Which of the point defects in crystals that contain nitrogen meets a target defect formation energy

Here the question is which of 9 point defects in crystals that contain nitrogen reaches a defect formation energy of 4.956 eV, within 0.400 eV. We answer it by calculating one candidate after another with SevenNet-l3i5 in SevenNet. Earlier calculations supply the outward shift of the neighbours for all candidates, and the table below lists them.

| candidate | crystal structure | defect | mean outward shift of neighbours (Å) |
|---|---|---|---|
| Al2InN3 | Cmc2_1 | N vacancy (3-fold site), cell of 47 atoms | 0.10 |
| ZrTi4N5 | I4/m | Ti vacancy, cell of 29 atoms | 0.11 |
| AlGaInN3 | P3m1 | Ga vacancy (site 2 of 2), cell of 35 atoms | 0.24 |
| SiGe5N8 | Pm | Si-on-Ge antisite (site 5 of 5), cell of 28 atoms | -0.08 |
| Hf3Si3N8 | C2 | N vacancy (site 3 of 4), cell of 27 atoms | -0.17 |
| Al2Ga3N5 | R3m | Al vacancy (site 2 of 2), cell of 39 atoms | 0.25 |
| Ta2WMoN4 | P3m1 | Ta-on-Mo antisite, cell of 32 atoms | -0.01 |
| Ge2SiN4 | P2_1/m | Si vacancy, cell of 27 atoms | 0.13 |
| ZnN6 | C2 | N vacancy (site 8 of 8), cell of 41 atoms | -0.49 |

The choice follows a trend from earlier results for point defects in crystals that contain nitrogen: those with a larger outward shift of the neighbours mostly have a higher defect formation energy.

First in line is the Ta-on-Mo antisite in Ta2WMoN4, with a calculated defect formation energy of -1.683 eV.

To raise the result, the next candidate is the Al vacancy in Al2Ga3N5, whose outward shift of the neighbours of 0.25 Å is larger. It gives 8.789 eV.

A straight line through the last two results puts the target at an outward shift of the neighbours of about 0.15 Å. Of the candidates left, the Si vacancy in Ge2SiN4 comes nearest with 0.13 Å, and it gives 11.147 eV.

Against expectation, the Si vacancy in Ge2SiN4 lands further from the target. The outward shift of the neighbours alone does not govern the result, so we keep searching. To bring the result down, the next candidate is the N vacancy in Al2InN3, whose outward shift of the neighbours of 0.10 Å is smaller. It gives 4.743 eV.

The search therefore ends with this crystal, after four runs.